For ScIn3O6 (R3), the question is which share of In replaced by Al gives a shear modulus of 61 GPa, to within 2 GPa. It is answered with SevenNet-l3i5 calculations in SevenNet. Only the following settings can be calculated: 0, 33.3, 66.7 and 100 %.

A first run at 66.7 % yields 92 GPa. Too high, but a single run cannot show which way to go. A second run at 0 % gives 61 GPa. That is close enough to 61 GPa, and the search finishes here.